The aim is to find the share of Ge replaced by C that brings the maximum zone-centre vibration frequency of Si8Ge3Sn (Cm) to 979.51 cm⁻¹, to within 30.00 cm⁻¹. Each run is a calculation with PBE in the unnamed code. Calculations are available only at 0, 33.3, 66.7 and 100 %.

The calculation at 66.7 %, the first in the series, gives 664.02 cm⁻¹.

That is too low. To find out which way the value moves, a second run is made at 33.3 %, and it gives 654.83 cm⁻¹.

The last step led away from the target, so 100 %, on the opposite side, comes next. It gives 996.21 cm⁻¹.

The result is within the tolerance, and with that the search is complete after three runs.

Each of the runs described so far appears in the table below, in the order in which it was carried out.

```
share replaced (%)  max. vibration at Γ (cm⁻¹)
66.7                                    664.02
33.3                                    654.83
100                                     996.21
```